Among 9 crystals of space group C2/m, which one has a band gap equal to 1.33 eV, to within 0.05 eV? We answer this by calculating the band gap of candidates in turn, using LDA in VASP. All geometries were taken from earlier relaxations with r2SCAN.

Each candidate's mean atomic mass is available in advance, and the values are set out below.

| candidate | mean atomic mass (u) |
|---|---|
| Zr2Ti2NbN5 | 44.11 |
| Na3In2CoO6 | 37.79 |
| In2Se3 | 93.31 |
| Cd2Pb3Se5 | 124.13 |
| Al4GeO8 | 23.73 |
| Fe2NiSe4 | 69.47 |
| Ta2NbW2C5 | 88.25 |
| ScAlN2 | 24.99 |
| ScGaN2 | 35.67 |

In earlier results for crystals of space group C2/m, those with a higher mean atomic mass have mostly had a smaller band gap, so we choose candidates with this in mind. Take Ta2NbW2C5 first. Its calculated band gap is 0.00 eV. Since the value is too low, we choose Zr2Ti2NbN5, with a lower mean atomic mass of 44.11 u, and obtain 0.00 eV. The target has not been reached, and so the next choice is ScAlN2, with a lower mean atomic mass (24.99 u). This gives 0.62 eV. The result is below the target. The next candidate should have a lower mean atomic mass, and Al4GeO8, at 23.73 u, gives 3.97 eV. The search closes without a result. Both the rule used to choose candidates and the values computed so far point to a mean atomic mass in the interval from 23.73 u to 24.99 u, and no candidate left untested lies in it. Of the crystals examined, ScAlN2 came closest, at 0.62 eV.